For Ge2Bi2Te5 (P-3m1), the aim is a mean nearest-neighbour distance of 3.0042 Å, within 0.0010 Å, by adjusting the biaxial strain in the (0001) plane. Each run is calculated with r2SCAN+rVV10 in VASP. Calculations are available only at -2.4, -1.6, -0.8 and 0 %.

The search starts at 0 %, which gives 3.0133 Å.

The value so far is too high. Since stretching a crystal usually moves its atoms apart, the next setting is -0.8 %, which gives 3.0038 Å.

The search thus ends after two runs, the target of 3.0042 Å being met within the tolerance.